Among 9 crystals that contain sodium, we look for one whose elastic constant C12 is 77 GPa, to within 2 GPa. Each candidate is calculated in turn with r2SCAN, using the unnamed code.

The table below lists the mean nearest-neighbour distance of each candidate, as known from earlier calculations.

| candidate | mean nearest-neighbour distance (Å) |
|---|---|
| NaTaO3 (R3c) | 2.03 |
| ThNa2F6 (P-62m) | 2.27 |
| NaZnGe (P4/nmm) | 2.74 |
| NaSbSe2 (R-3m) | 2.93 |
| NaAu2 (P6/mmm) | 2.80 |
| NaSbO3 (cubic perovskite) | 2.11 |
| Na4Mg2CS2 (P4/mmm) | 2.59 |
| NaNbO3 (R-3) | 1.98 |
| Na2TaNbO6 (R3) | 2.00 |

Earlier results for crystals that contain sodium show that those with a larger mean nearest-neighbour distance mostly have a lower elastic constant C12. This guides the choice of the next candidate.

The search starts with NaSbO3. Its elastic constant C12 is 66 GPa. The value falls short, so we pick NaNbO3, whose mean nearest-neighbour distance is smaller at 1.98 Å. It yields 104 GPa. A straight line through the last two results puts the target at a mean nearest-neighbour distance of about 2.07 Å. Of the remaining candidates, NaTaO3 comes nearest, at 2.03 Å, and it gives 76 GPa. Since the result is within the tolerance, the search has found its crystal.